## Which of the crystals that contain aluminium had the wanted Debye temperature

Among 12 crystals that contain aluminium, one was sought with a Debye temperature of 505 K, within 10 K. The PBEsol calculations, run in the unnamed code, took one candidate at a time.

Each candidate's mean atomic mass was already available and is listed below.

| candidate | structure | mean atomic mass (u) |
|---|---|---|
| AlGa3Bi2As2 | Cmm2 | 100 |
| ZrAlCuAg | P4mm | 72 |
| AlGa3In2Sb6 | P3m1 | 100 |
| AlIn2Sb3 | Imm2 | 104 |
| Ba2AlOsO6 | Fm-3m | 59 |
| Al3Ni2Ru | P4/mmm | 50 |
| Zn2AlGa2InO8 | C2/m | 39 |
| Al3PtRhRu | P4mm | 80 |
| Al2Ga4Sb3As3 | P3m1 | 77 |
| Al4CdAs4Te | R3m | 65 |
| AlPd7 | Fm-3m | 96 |
| Al2NiCu | Heusler | 44 |

For crystals that contain aluminium, earlier results suggested that a higher mean atomic mass usually meant a lower Debye temperature, so the search followed that lead.

The calculation for AlIn2Sb3, the first candidate, gave 218 K. The value was too low, pointing to a lower mean atomic mass. The next candidate, Al3Ni2Ru with 50 u, gave 554 K. According to a linear estimate, the target corresponded to a mean atomic mass of about 58 u. The best match left was Ba2AlOsO6, at 59 u, giving 503 K. This was the crystal in question, since its value lay within the tolerance of the target.